**Finding a crystal with a given maximum zone-centre phonon frequency without LO shift among crystals that contain rhodium**

This search looks through 12 crystals that contain rhodium for a maximum zone-centre phonon frequency without LO shift of 726 cm⁻¹, within 20 cm⁻¹. I ran PBEsol calculations in the unnamed plane-wave code for one candidate after another. I list the candidates with their mean atomic mass, which was available before the search.

```
candidate  structure  mean atomic mass (u)
AlCu6Rh        P-6m2                 63.90
PdRh2           Immm                104.08
Cu2PtRh        I-4m2                106.27
Rh2Ru           Immm                102.30
TaRhWMo        F-43m                140.91
RhO2          rutile                 44.97
Sr4TaRhO8       C2/m                 54.45
RhIrO4          Cmmm                 59.85
Ti3Co4Rh        R-3m                 60.28
NbAlRh2       P4/mmm                 81.43
Pt2RhIr         P3m1                171.32
TiAlCuRh        P4mm                 60.33
```

To choose among the candidates, I rely on earlier results for crystals that contain rhodium, which show that those with a higher mean atomic mass mostly have a lower maximum zone-centre phonon frequency without LO shift.

I began with Pt2RhIr, whose maximum zone-centre phonon frequency without LO shift I calculated as 228 cm⁻¹. Since the value falls short of the target, I took NbAlRh2, whose mean atomic mass is lower at 81.43 u. The result was 341 cm⁻¹. The result is below the target. Next came RhO2, with a lower mean atomic mass of 44.97 u, which gave 738 cm⁻¹. That matches the target of 726 cm⁻¹ within the tolerance, so this is the crystal I was after.